Among 11 crystals with the zinc-blende structure, the aim is to find a crystal with a band gap of 4.937 eV, within 0.070 eV. The calculations use MS2 in VASP 6.6.1 and treat one candidate at a time. The calculations start from structures that had been relaxed beforehand with PBEsol. The mean atomic mass of each candidate is already known and is listed below.

```
candidate  mean atomic mass (u)
SiC                       20.05
SiGe                      50.36
AlAs                      50.95
HgSe                     139.78
SiSn                      73.40
CrSb                      86.88
TaC                       96.48
CdS                       72.23
MnAs                      64.93
HfC                       95.25
BN                        12.41
```

Since earlier results for crystals with the zinc-blende structure show that those with a higher mean atomic mass mostly have a smaller band gap, the mean atomic mass of each candidate offered a guide to where its band gap would lie.

1. Starting with CdS, the calculation gives 1.486 eV.
2. With the value too low, a candidate with a lower mean atomic mass follows. BN, whose mean atomic mass is 12.41 u, gives 4.937 eV.

The search ends here, as this crystal is the one that was looked for.